We search 15 crystals of space group F-43m for one with a minimum direct gap of 0.95 eV, within 0.20 eV, and calculate the minimum direct gap with r2SCAN in GPAW for one candidate at a time. The crystal structures come from an earlier relaxation with PBE. The table below lists the mean atomic mass of each candidate, which is already known.

| candidate | mean atomic mass (u) |
|---|---|
| SnSiO4 | 35 |
| TlClO4 | 51 |
| CsRbGeF6 | 45 |
| ReTeS | 115 |
| BaHfMoO6 | 56 |
| BaCaYNbO6 | 46 |
| CsRbSiF6 | 40 |
| TaMnAlCo | 80 |
| TaMnAlRh | 91 |
| HfMoPbO6 | 64 |
| ZnSO4 | 27 |
| MgZnAl4O8 | 23 |
| GaCo4AuS8 | 54 |
| BaCaYTaO6 | 54 |
| HgSO4 | 49 |

Among crystals of space group F-43m, a higher mean atomic mass mostly goes with a smaller minimum direct gap, according to earlier results. The search uses this to pick candidates.

The search begins with CsRbGeF6. Its minimum direct gap is 6.79 eV.

We are above the target and move to a higher mean atomic mass: ReTeS, at 115 u, yields 0.75 eV.

This crystal is the one the search looks for, so it ends here.